Screening crystals of space group Cc for a target density

Task: find which of 10 crystals of space group Cc has a density of 4.341 g/cm³, within 0.080 g/cm³. The density is calculated for one candidate at a time, with PET-OMat-S in UPET.

The mean atomic mass of each candidate is already known:

| candidate | mean atomic mass (u) |
|---|---|
| Si3GeC2 | 30.15 |
| Al3BP4 | 26.96 |
| MgZnTeSe | 74.06 |
| SiO2 | 20.03 |
| ZnSiAsP | 49.84 |
| AlGaInAs3 | 72.72 |
| AlGa2As3 | 65.20 |
| Ga2S3 | 47.13 |
| Li2VO3 | 18.80 |
| MgZn2S3 | 41.87 |

The choice follows a trend seen in earlier results. For crystals of space group Cc, those with a higher mean atomic mass mostly have a higher density.

Start: SiO2, with a density of 2.120 g/cm³. The value falls short. A crystal with a higher mean atomic mass should help. MgZnTeSe, at 74.06 u, gives 4.323 g/cm³. The target was 4.341 g/cm³. This crystal meets it, so the search stops.